Among 9 crystals of four elements, I searched for one with a formation energy of -1.78 eV/atom, within 0.10 eV/atom. The calculations used PBE in Quantum ESPRESSO, one candidate per run.

Each candidate's mean atomic mass is already available. I list them below.

| candidate | structure | mean atomic mass (u) |
|---|---|---|
| MgZn4CdO6 | P3m1 | 41.19 |
| GaIn4Sb4P | Cm | 104.70 |
| Li2Zn2AgAu | P-6m2 | 74.91 |
| Al2GaSbAs2 | I-4m2 | 65.88 |
| Ti2NbAl3Co2 | Pmm2 | 48.43 |
| ScAl2BiO6 | R3 | 40.39 |
| Sr2ZrSnO6 | Pmna | 48.12 |
| Sc2Al3InN6 | Cm | 30.81 |
| InFe2Co4Pb | R-3m | 83.68 |

I went by a trend seen in earlier results for crystals of four elements. Those with a higher mean atomic mass mostly have a higher formation energy.

ScAl2BiO6 came first. Its formation energy is -2.59 eV/atom. This falls short. Ti2NbAl3Co2 has a higher mean atomic mass, 48.43 u, so I tried it next. It gives -0.34 eV/atom. A straight line through the last two points suggests a mean atomic mass of about 43.28 u. So I took MgZn4CdO6, at 41.19 u, the closest remaining match. That gives -1.52 eV/atom. I stopped the search after three runs without a match. We were aiming for -1.78 eV/atom. The results and the search rule put the wanted mean atomic mass between 40.39 u and 41.19 u. No candidate left untried has a mean atomic mass in that window. The closest was MgZn4CdO6, with -1.52 eV/atom.